Effect of biaxial strain in the (11-20) plane on the in-plane stress of GaAs (wurtzite)

The aim is to find the biaxial strain in the (11-20) plane at which the in-plane stress of GaAs (wurtzite) reaches 4.302 GPa, within 0.400 GPa. This is determined by calculations with bond-order in LAMMPS. No settings other than -3, -1.5, +1.5 and +3 % are accessible to calculation.

At +1.5 %, the first run yields 2.127 GPa.

At this stage the result was too low. It is known that more stretching needs more tensile stress. Accordingly, the search moved to +3 %, where the calculated value was 4.132 GPa.

This result lies within the tolerance, and the search ended.